## Choosing the thickness of a film with (110) faces that gives GaP (zinc blende) a target surface energy

We search for the thickness of a film with (110) faces that gives GaP (zinc blende) a surface energy of 0.619 J/m² within 0.009 J/m². The surface energy is calculated with PBE in GPAW. Only the settings 3.9, 7.8, 11.7 and 15.6 Å are available for calculation.

Starting at 11.7 Å, the result is 0.790 J/m². The value lies too high. To find which way to go, the next run is at 15.6 Å, and it gives 0.791 J/m². The result moved away from the target. A run on the other side, at 7.8 Å, gives 0.775 J/m². The last step went the right way but not far enough. The next run, further on at 3.9 Å, gives 0.618 J/m². This result matches the target of 0.619 J/m² within the tolerance. The search ends here, after four runs.